# Finding the pressure that gives ZrN (rock salt) a chosen volume per atom

We want the pressure at which ZrN (rock salt) has a volume per atom of 11.56 Å³, within 0.02 Å³. To find it, runs are made with PET-OMAD-S in UPET 0.3.1. The choice of settings is limited to 0, 2.5, 5 and 10 GPa, and no further values can be calculated.

Starting at 2.5 GPa, we obtain 11.66 Å³. The current value is too high. It is known that pressure lowers the volume per atom, so the appropriate next step is 10 GPa, for which the value is 11.34 Å³. Drawing a straight line through the last two results, we expect the target at about 4.8 GPa. The nearest setting we can use is 5 GPa. It gives 11.55 Å³. Since this is close enough to 11.56 Å³, the search ends at this point.